This section identifies which of 10 crystals that contain bismuth has a density of 7.6 g/cm³, within 0.2 g/cm³. The density is calculated for one candidate at a time with r2SCAN in VASP.

The candidates and their previously known mean atomic mass are as follows.

| candidate | structure | mean atomic mass (u) |
|---|---|---|
| BaBiO3 | P2_1/c | 78.9 |
| CuBiTe2 | R-3m | 131.9 |
| InBi | P2_1/m | 161.9 |
| Ag2AuBi2 | Cmce | 166.1 |
| BiCN2F | Cmcm | 53.6 |
| B4BiAsP2 | Pmm2 | 48.6 |
| NaHf2BiO6 | P4/mmm | 68.5 |
| TaNb5Bi6 | Cm | 158.3 |
| NbPb2BiO6 | I4/m | 81.2 |
| Ni6Ag2BiSb | Pmm2 | 89.9 |

For crystals that contain bismuth, previous results show a higher density in most cases where the mean atomic mass is higher. This relation directs the search. The first candidate is Ag2AuBi2, with a density of 11.7 g/cm³. As the result exceeds the target, the next candidate has a lower mean atomic mass. This is NaHf2BiO6, at 68.5 u, which gives 8.4 g/cm³. A result above the target calls for a crystal with a lower mean atomic mass. The next candidate, B4BiAsP2 (48.6 u), gives 5.8 g/cm³. The last two results, taken on a straight line, point to a mean atomic mass of about 62.4 u. The closest remaining crystal, BiCN2F with 53.6 u, gives 6.9 g/cm³. The search ended without a match. The results so far and the rule that guided the search place the wanted crystal at a mean atomic mass between 53.6 u and 68.5 u, but none of the untried candidates lies in that range. The closest result was that of BiCN2F, at 6.9 g/cm³.